We want to find the share of Ga replaced by Al that brings the formation energy of Ga3Se2S (single layer) to -0.6007 eV/atom, give or take 0.0080 eV/atom, using PET-OMat-S in UPET. Runs can be done at 0, 33.3, 66.7, 83.3 and 100 %, but not at any setting in between or beyond.

Our starting point is 33.3 %, which gives -0.6587 eV/atom. That is too low, and one run does not show which way to go, so a second run is made at 0 %. It gives -0.6054 eV/atom. This result is close enough, so no further runs are needed.